In search of the right strain along [0001] under uniaxial stress: the density of AlGaInN3 (P3m1)

At which strain along [0001] under uniaxial stress does the density of AlGaInN3 (P3m1) reach 5.583 g/cm³, within 0.008 g/cm³? Calculations with MACE-MPA-0 in MACE 0.3.16 are used to answer this question. Calculations are available only at the following settings: -2.4, -1.2, 0, +1.2 and +2.4 %.

The search begins at -2.4 %, where the result is 5.659 g/cm³.

It is well established that stretching a crystal usually lowers its density. As the current result was too high, the setting 0 % was the sensible next choice, and it returned 5.579 g/cm³.

That is close enough to the target of 5.583 g/cm³, so the search stops after two runs.